### Finding the share of O replaced by S that gives BeO (P4_2/mnm) a chosen lattice parameter c

The question is which share of O replaced by S brings the lattice parameter c of BeO (P4_2/mnm) to 2.69 Å, within 0.04 Å. Runs with SevenNet-0 in SevenNet are used to find it. Runs could be carried out at 0, 25, 87.5 and 100 % and at no other setting.

A first calculation is made at 25 %. It yields 2.87 Å. The result lies above the target. To find the direction, a second run follows at 100 %, giving 3.46 Å. A straight line through the last two runs reaches the target at about 2 %. The nearest available setting is 0 %, which gives 2.69 Å. With this result, the target of 2.69 Å is met within the tolerance. The search is complete.